Which of 8 crystals of space group I-42d has a band gap of 0.957 eV, within 0.050 eV? Band gap is calculated for one candidate at a time with rSCAN in VASP. Input structures: relaxed with r2SCAN.

Mean atomic mass of the candidates, known in advance:

```
candidate  mean atomic mass (u)
ZnSnP2                     61.5
ZnGeAs2                    72.0
In2BiAs                   128.4
GeSnN2                     54.8
MgSnAs2                    73.2
ZnGeP2                     50.0
In2SbAs                   106.6
In2AsP                     83.9
```

Earlier results for crystals of space group I-42d show that those with a higher mean atomic mass mostly have a smaller band gap. This guides the choice of candidates.

1. Candidate 1: ZnSnP2, result 1.251 eV.
2. The result exceeds the target. The next choice, MgSnAs2, has a higher mean atomic mass of 73.2 u and gives 0.935 eV.

The result matches 0.957 eV, so this crystal is the one sought. The search ends after two runs.